Which of 11 elemental crystals reaches an elastic constant C12 of 247 GPa within 9 GPa? We answer this by calculating each candidate in turn with TPSS in VASP.

Earlier calculations give the volume per atom of each candidate, as the table lists.

| candidate | structure | volume per atom (Å³) |
|---|---|---|
| W | bcc | 16.0 |
| Pt | fcc | 15.3 |
| Ir | fcc | 14.3 |
| Pd | fcc | 14.9 |
| Rh | fcc | 13.8 |
| Al | fcc | 16.1 |
| Ta | bcc | 17.9 |
| Sb | Pm-3m | 29.6 |
| Ge | Pm-3m | 18.4 |
| In | fcc | 26.1 |
| Bi | Pm-3m | 34.5 |

The choice follows a trend in earlier results for elemental crystals: a larger volume per atom usually comes with a lower elastic constant C12.

Ta comes first and gives 168 GPa. Too low. The next candidate, Ir, has a smaller volume per atom (14.3 Å³) and yields 245 GPa. This crystal is the one the search looks for, so it ends here.